# Adjustment of biaxial strain in the (0001) plane to meet a band gap specification for WMoS4 (P-6m2)

Question: at which biaxial strain in the (0001) plane does the band gap of WMoS4 (P-6m2) reach 0.783 eV, within 0.010 eV? Calculations with LDA in PySCF 2.15.1 are used to answer it. All geometries come from an earlier relaxation with PBE+D3(BJ). Runs are available only at -3, -1.5, 0, +1.5 and +3 %.

At 0 %, the starting point, the result is 0.752 eV.
A second point is needed to find the direction, as the value is too low. At -3 % it is 0.822 eV.
From the last two points, a linear estimate places the target at about -1.3 %. The run at -1.5 %, the closest setting, returns 0.781 eV.
The result meets the target (0.783 eV) within tolerance. Search complete.